Among 9 crystals that contain nitrogen, one is sought whose effective electron mass equals 0.31 mₑ, to within 0.02 mₑ. Candidates are calculated one after another with optB88-vdW, using VASP.

The band gaps of the candidates are known from previous calculations and are given below.

```
candidate	structure	band gap (eV)
Al2InN3	I-4m2	1.7
GaBAsN	Amm2	1.4
YScAlN3	P3m1	0.4
LiPN2	I-42d	3.9
InBAsN	Amm2	0.7
InBN2	P-4m2	0.7
ThBrN	P4/nmm	2.5
AlBAsN	Amm2	1.5
YGaN2	R-3m	1.7
```

The choice of candidates rests on earlier findings for crystals that contain nitrogen, according to which their band gaps and effective electron masses mostly increase together.

The initial candidate, AlBAsN, gives a value of 0.56 mₑ. The value lies above the target. The next candidate is therefore YScAlN3, with a smaller band gap of 0.4 eV, and its calculation yields 0.30 mₑ. The result matches the target of 0.31 mₑ, so this crystal is the one sought, found after two runs.